This entry records a search over volume per atom for MgO (rock salt). The target is a band gap of 4.26 eV, within 0.06 eV, and each run is an RPBE calculation in VASP. The available runs cover 9.221, 9.374, 9.93 and 10.605 Å³ and nothing in between.

I start at 9.374 Å³ and get 4.79 eV. The result lies above the target. I do not yet know which way to go, so I try 9.221 Å³, which gives 4.95 eV.

The linear estimate from the last two points is 9.88 Å³. I take 9.93 Å³ as the nearest available setting. It gives 4.26 eV. That is within the tolerance, so I ended the search here after three runs.